To find the pressure giving AlCuO2 (P6_3/mmc) a mean nearest-neighbour distance of 1.8575 Å (tolerance 0.0010 Å), a series of PBEsol calculations was carried out in VASP. Calculations are available only at 0, 4, 8 and 12 GPa.

The first run, at 0 GPa, gives 1.8688 Å.

At this stage the result is too high. It is known that pressure usually brings the atoms closer together, so the search moved to 4 GPa, which gave 1.8580 Å. That is close enough to the target of 1.8575 Å, and the search stops after two runs.